## Finding the strain along [100] under uniaxial stress that gives Co3Ni2Si10 (Immm) a chosen volume per atom

Using PET-OMat-S in UPET, we will search for the strain along [100] under uniaxial stress at which the volume per atom of Co3Ni2Si10 (Immm) comes to 12.97 Å³, allowing a deviation of 0.01 Å³. Before you choose, check which settings are available. The calculations exist only for -1.2, 0, +1.2 and +2.4 %.

Starting at +2.4 %, the result is 13.03 Å³. So far the value is too high. Since stretching a crystal usually gives it more volume, the next setting should lie on the side this points to, so we try 0 %. It gives 12.91 Å³. A straight line through the last two runs reaches the target at about +1.2 %. The nearest available setting is +1.2 %, which gives 12.97 Å³. We are now within the tolerance, which ends the search after three runs.